Among crystals of three elements: a crystal with a specified minimum direct gap

Target: a minimum direct gap of 1.753 eV, within 0.100 eV, among 15 crystals of three elements. Each candidate is calculated in turn using r2SCAN+D3(BJ) in the unnamed code.

The mean nearest-neighbour distance of each candidate, from earlier calculations, is listed below.

| candidate | mean nearest-neighbour distance (Å) |
|---|---|
| MgSnO3 (R-3) | 2.0321 |
| MgAl2Se4 (R-3m) | 2.3881 |
| Sc3In2N5 (I4/mmm) | 2.2360 |
| TiSnS4 (P-6m2) | 2.5237 |
| W2Te3Se (P-3m1) | 2.6608 |
| Ga8Se5S3 (P3m1) | 2.4052 |
| InBiSe3 (R3m) | 2.7841 |
| H11C16N3 (P-1) | 1.1596 |
| YTlO3 (R32) | 2.2187 |
| Ga2InN3 (I-4m2) | 1.9862 |
| Ga4Se3S (Cm) | 2.4056 |
| AlBiO3 (R-3c) | 1.9976 |
| Mo4Se7S (Pm) | 2.4932 |
| YAl4N5 (C2/m) | 2.0017 |
| As3PS6 (Pm) | 2.2436 |

Earlier results suggest that, within crystals of three elements, the minimum direct gap is mostly smaller where the mean nearest-neighbour distance is larger. This informs the next choice.

1. The first candidate is TiSnS4, with a minimum direct gap of 0.678 eV.
2. As the value is below the target, MgSnO3 is chosen next for its smaller mean nearest-neighbour distance of 2.0321 Å. It yields 3.793 eV.
3. The straight line through the two latest results meets the target at a mean nearest-neighbour distance near 2.3540 Å. The next candidate, MgAl2Se4 (2.3881 Å), returns 1.802 eV.

This crystal is the one sought, and the search ends.